## Finding a target minimum direct gap among crystals of space group P-4m2 that contain nitrogen

We search 8 crystals of space group P-4m2 that contain nitrogen for one whose minimum direct gap equals 1.22 eV within 0.10 eV. Each candidate in turn gets a calculation with AM05 in VASP. We know the volume per atom of each candidate from earlier calculations, and the table shows these values.

| candidate | volume per atom (Å³) |
|---|---|
| Ga3BP2N2 | 13.3 |
| Al3BP2N2 | 12.8 |
| AlBN2 | 8.1 |
| RbYCdN2 | 23.2 |
| KYCdN2 | 22.2 |
| GaAlN2 | 10.9 |
| CsYCdN2 | 24.3 |
| ScAlN2 | 12.3 |

The choice follows a trend from earlier results for crystals of space group P-4m2 that contain nitrogen: those with a larger volume per atom mostly have a smaller minimum direct gap.

A first calculation for ScAlN2 yields 2.87 eV. A larger volume per atom should bring the value down, so we try KYCdN2 (22.2 Å³) and find 1.28 eV. This crystal is therefore the one the search looks for.